# Crystals that contain cadmium screened for minimum direct gap

Target: a minimum direct gap of 1.54 eV, within 0.10 eV. Candidates: 10 crystals that contain cadmium. Method: HSE06 in VASP, one candidate per run. The input structures were relaxed with r2SCAN prior to this work. Known values of the mean atomic mass for all candidates are given in the following table.

| candidate | structure | mean atomic mass (u) |
|---|---|---|
| CdSiP2 | I-42d | 50.61 |
| Cd2SiGeO6 | R3 | 42.15 |
| V2Cd2O7 | C2/m | 39.88 |
| ZnIn4CdO8 | F-43m | 54.65 |
| NaCdSb | Pnma | 85.72 |
| CdCu2SnTe4 | I-42m | 108.58 |
| CdCu2SnSe4 | I-42m | 84.26 |
| CdCu2SiSe4 | I-42m | 72.93 |
| CdCu2GeSe4 | I-42m | 78.50 |
| Cd3SeS2 | P3m1 | 80.05 |

In earlier results for crystals that contain cadmium, mean atomic mass and minimum direct gap mostly change in opposite directions. Candidates are chosen accordingly.

Starting with CdCu2GeSe4, the result is 0.86 eV. Since the value is below the target, ZnIn4CdO8 is chosen next for its lower mean atomic mass of 54.65 u. It yields 2.73 eV. A linear estimate from the last two results gives a mean atomic mass of roughly 69.83 u. The closest remaining candidate is CdCu2SiSe4 (72.93 u), with a result of 1.53 eV. This is the required crystal. The search is complete after three runs.